# Selecting one of the crystals of space group Cm by its minimum direct gap

Among 17 crystals of space group Cm, I looked for one with a minimum direct gap of 1.9 eV within 0.1 eV, calculating the minimum direct gap with TASK in VASP for one candidate at a time. I took the crystal structures from earlier relaxations performed with r2SCAN.

The mean atomic mass of each candidate is already known and is listed in the table below.

```
candidate	mean atomic mass (u)
AlIn2AsP2	65.58
YScC3N6	23.09
Zn5Te4Se	91.63
Al5Ga3As4P4	47.98
Al2InBiP2	73.29
K2TaNbO6	44.80
ZnGaCuSe3	72.59
Al5Ga3Sb4As4	70.68
Al2InSbP2	58.75
ZnInCuSe3	80.11
CaNbVO6	31.10
In2BAsP2	62.89
ScZnCuSe3	68.47
ZnAlCuSe3	65.47
Al2InAsP2	50.94
GaIn2AsP2	72.71
CuCNO	26.39
```

I chose candidates using a trend seen in earlier results for crystals of space group Cm: those with a higher mean atomic mass mostly have a smaller minimum direct gap. I began with ZnInCuSe3 and found a minimum direct gap of 0.7 eV. This is too low, so I turned to a crystal with a lower mean atomic mass: Al2InSbP2, whose mean atomic mass is 58.75 u. It gave 2.0 eV. This crystal is therefore the one I was looking for.